Calculations with PET-MAD-S 1.6 in UPET are used to identify which of 10 crystals that contain indium has a shear modulus of 45 GPa, within 1 GPa. The candidates are treated one at a time.

The table below gives, for each candidate, the formation energy from earlier calculations.

```
candidate     structure  formation energy (eV/atom)
AlGa4InP6          P3m1                     −0.5037
Zn2InN             Cmcm                      0.0842
In3Au7Sn2Bi3       P3m1                     −0.0377
Al2In2SbAs3          Pm                     −0.3892
AlIn2Sb3          P-3m1                     −0.0190
AlGaInH9           P3m1                      0.2021
In4AsP3           P-43m                     −0.3725
Al6InSb5As2        Imm2                     −0.3189
InAlN2             R-3m                     −0.5677
InRh          CsCl type                     −0.5236
```

The choice is guided by earlier results for crystals that contain indium, in which those with a higher formation energy mostly have a lower shear modulus.

The first candidate is AlIn2Sb3, whose shear modulus comes out as 24 GPa.

Since the value is too low, a candidate with a lower formation energy follows, namely Al6InSb5As2 with −0.3189 eV/atom. The calculation gives 29 GPa.

This is too low, so a crystal with a lower formation energy is taken next: Al2In2SbAs3, whose formation energy is −0.3892 eV/atom. It gives 29 GPa.

As the value falls short of the target, the next candidate is chosen with a lower formation energy. This is InRh (−0.5236 eV/atom), which yields 50 GPa.

A straight line through the last two results puts the target at a formation energy of about −0.4916 eV/atom. AlGa4InP6 comes nearest among those left, at −0.5037 eV/atom. It gives 45 GPa.

Having reached the target after five runs, the search ends with this crystal.